To find the biaxial strain in the (110) plane that brings the in-plane stress of ZnAl2Se4 (I-42m) to -2.2 GPa, within a tolerance of 0.2 GPa, a sequence of HSE06 calculations was run with the unnamed plane-wave code. Only the settings -2, -1, +1 and +2 % are accessible to the calculations, which restricts the comparison to these points.

Starting at +2 %, one obtains 1.9 GPa. The result so far was too high, and since more stretching needs more tensile stress, the next run used -1 %, which gave -1.1 GPa. The last two results, joined by a straight line, point to a setting of about -2.1 %. The nearest one, -2 %, gives -2.2 GPa. The result is therefore close enough to the target, and the search concluded after three runs.